Searching crystals that contain zirconium for a given formation energy

A crystal is sought among 11 crystals that contain zirconium whose formation energy lies within 0.1000 eV/atom of -0.9130 eV/atom. The candidates are calculated in turn with PBEsol, run in VASP. For each candidate, the table lists the mean nearest-neighbour distance obtained in earlier calculations.

| candidate | mean nearest-neighbour distance (Å) |
|---|---|
| Zr2HfTi4TaSi8 (Cm) | 2.5055 |
| ZrHfS4 (P2_1/m) | 2.5427 |
| BaSc2ZrO6 (P4/mmm) | 2.1347 |
| Zr4GeAs7 (Pm) | 2.7118 |
| ZrPt8 (I4/mmm) | 2.7788 |
| ZrSi2GeO8 (P-1) | 1.8148 |
| ZrAg2 (I4/mmm) | 2.8663 |
| ZrCo6Ge6 (P6/mmm) | 2.4268 |
| ZrTiO4 (P2/c) | 1.9473 |
| KZr2BiO6 (I-42m) | 2.1912 |
| Zr2ZnAl2Ni (C2/m) | 2.5547 |

For crystals that contain zirconium, earlier results indicate that a larger mean nearest-neighbour distance mostly goes with a higher formation energy. The search uses this relation. The first candidate is ZrHfS4. Its formation energy comes out as -1.5824 eV/atom. The value is too low. Moving to a larger mean nearest-neighbour distance, we calculate Zr4GeAs7, whose mean nearest-neighbour distance is 2.7118 Å, and obtain -0.9034 eV/atom. Its result lies within the tolerance, so this is the crystal that was looked for.